**Adjusting pressure to reach a target mean nearest-neighbour distance in SiC (zinc blende)**

Target for this search: a mean nearest-neighbour distance of 1.8659 Å for SiC (zinc blende), within 0.0010 Å, set by choosing the pressure. The runs are done with PET-MAD-S 1.6 in UPET. The available settings are 0, 2.5, 5, 7.5 and 10 GPa, and runs at settings in between are not possible.

Starting at 0 GPa, the calculation gives 1.8872 Å. At present the value is too high. Physics tells us that pressure usually brings the atoms closer together, so 2.5 GPa comes next. Its result is 1.8797 Å. Next, 7.5 GPa is chosen as the setting nearest to 7.1 GPa, where a straight line through the last two runs meets the target. It gives 1.8656 Å. The search is complete after three runs, since the value meets the tolerance.